**Adjusting share of S replaced by Se to reach a target volume per atom in MgSnPb4S6 (P2/m)**

Goal: find the share of S replaced by Se at which the volume per atom of MgSnPb4S6 (P2/m) equals 26.32 Å³ to within 0.10 Å³. Method: PBE calculations in VASP. Only the following settings can be used in a run: 0, 33.3, 66.7, 83.3 and 100 %.

The first setting tried is 83.3 %, which gives 27.88 Å³. The result is too high, and one point does not give a direction. A second run at 100 % gives 28.18 Å³. That step was in the wrong direction. A run at 66.7 %, on the other side, gives 27.20 Å³. A linear estimate from the last two runs puts the target near 37 %. We use the closest available setting, 33.3 %. It gives 26.29 Å³. The result meets the target of 26.32 Å³ within the tolerance. The search stops here.